# Search among crystals that contain gallium for a wanted bulk modulus

This search went through 12 crystals that contain gallium to find one with a bulk modulus of 76.42 GPa, within 6.00 GPa, with the bulk modulus obtained for each candidate in turn from PET-OMAD-S calculations in UPET. The formation energy of each candidate was already known from earlier calculations and is listed below.

| candidate | structure | formation energy (eV/atom) |
|---|---|---|
| AlGa10SbP12 | P1 | -0.3204 |
| Ga2In2SbP3 | Cmm2 | -0.1903 |
| Ga6AsP5 | Cm | -0.3841 |
| Ga2InAs2P | Imm2 | -0.2857 |
| ScGaInN3 | P2_1/m | -0.6584 |
| GaSbP6 | R3m | -0.0202 |
| Ga3P2N | P3m1 | -0.2587 |
| GaIn2BAs4 | I-4 | -0.0996 |
| ScGaInN3 | P-3m1 | -0.6718 |
| AlGaAg2Se2S2 | P-4 | -0.5594 |
| AlGa2InSb4 | P-42m | -0.0993 |
| Sc4GaInN6 | C2/m | -1.3515 |

We used a trend seen in earlier results for crystals that contain gallium: a higher formation energy mostly went with a lower bulk modulus.

1. ScGaInN3 (P2_1/m) was taken first, and its bulk modulus came out at 196.08 GPa.
2. Because the last result was too high, AlGa2InSb4, with a higher formation energy of -0.0993 eV/atom, was calculated next and gave 48.43 GPa.
3. Drawing a straight line through the last two results gave a formation energy of about -0.2053 eV/atom for the target. We chose Ga2In2SbP3, whose formation energy of -0.1903 eV/atom was nearest among those left, and obtained 62.36 GPa.
4. A linear estimate based on the last two results gave a formation energy of about -0.2821 eV/atom. Ga2InAs2P, with -0.2857 eV/atom, came nearest of the candidates left and gave 63.18 GPa.
5. With the result too low, we chose Ga6AsP5, whose formation energy of -0.3841 eV/atom was lower. Its calculation gave 75.49 GPa.

This crystal met the requirement, and no further candidates were checked.